# Tuning the maximum zone-centre phonon frequency without LO shift of AlIn2N3 (P-3m1) by pressure

The target is a maximum zone-centre phonon frequency without LO shift of 584.91 cm⁻¹ for AlIn2N3 (P-3m1), within 2.00 cm⁻¹. We calculate with PBE in VASP 6.6.1 to locate the pressure that gives it. Runs are available at 0, 2, 4 and 8 GPa and at no other setting.

The search begins at 8 GPa, which gives 618.39 cm⁻¹. With the first run at an end setting already too high, the search continues in the one direction left open. It tries 4 GPa and obtains 602.35 cm⁻¹. The linear estimate from the last two runs points to about −0.3 GPa, so we run at 0 GPa, the closest available setting. It yields 585.09 cm⁻¹. The value is close enough to the target, so the search concludes after three runs.